This entry determines, by MACE-MPA-0 calculations in MACE 0.3.16, the strain along [0001] under uniaxial stress at which MgO (P6_3/mmc) attains a volume per atom of 11.375 Å³ within 0.007 Å³. Only the settings 0, +0.75, +1.5 and +2.25 % are open to calculation.

A first calculation at 0 % yields 11.237 Å³. The value so far is too low. Since stretching a crystal usually gives it more volume, I move to +0.75 %, which gives 11.283 Å³. The linear estimate through the last two points is +2.25 %. Taking the nearest available setting, +2.25 %, I obtain 11.376 Å³. With this value inside the tolerance, the search is complete after three runs.

The table below gathers every run from this entry, in the order I carried them out.

```
strain (%),volume per atom (Å³)
0,11.237
0.75,11.283
2.25,11.376
```